### Selecting by density among crystals of space group P6_3/mmc

In this section I look among 9 crystals of space group P6_3/mmc for one whose density is 3.2 g/cm³, to within 0.3 g/cm³. Each candidate was calculated in turn with LDA, using Quantum ESPRESSO. For each candidate the mean atomic mass is already known. It is listed in the following table.

```
candidate  mean atomic mass (u)
K3P                          37
BSb                          66
YMg2                         46
BN                           12
BaMg2                        62
BAs                          43
HfMn2                        96
GaAuO2                       75
BP                           21
```

For crystals of space group P6_3/mmc, previous results indicate that the density is mostly higher when the mean atomic mass is higher. This tells me which candidate to take next.

A first calculation, for GaAuO2, gives 10.7 g/cm³. As the value is too high, I went on to BP, whose mean atomic mass of 21 u is lower. The calculation gives 2.2 g/cm³. The straight line through the previous two points meets the target at a mean atomic mass near 27 u. I chose K3P, at 37 u, as the nearest remaining candidate and found 2.0 g/cm³. The result for K3P does not follow the rule of thumb and lies further from the target. The mean atomic mass is therefore not the only factor, and I continue. Since the value falls short of the target, the next candidate should have a higher mean atomic mass. I chose YMg2 (46 u) and obtained 3.1 g/cm³. With this, I have found the crystal sought. The search took four runs.